## Finding the pressure at which CoRu7 (Im-3m) reaches a target change in volume per atom

The aim of this numerical experiment is to find the pressure at which the change in volume per atom of CoRu7 (Im-3m) reaches -3.97 %, within 0.10 %, using PET-OMat-S calculations in UPET. Within the present set of calculations, the setting can take only the values 2.5, 5, 7.5 and 10 GPa, and values in between are not accessible.

Starting at 2.5 GPa, we obtain -1.07 %. The extreme setting used in the first run produced a value that was too high, which leaves only one side of the range open. The run with 5 GPa follows and gives -2.08 %. A linear estimate based on the two latest runs puts the target near 9.7 GPa. Running at 10 GPa, the nearest available setting, we obtain -3.91 %. That is close enough to the target, so the search stops at this point, having taken three runs.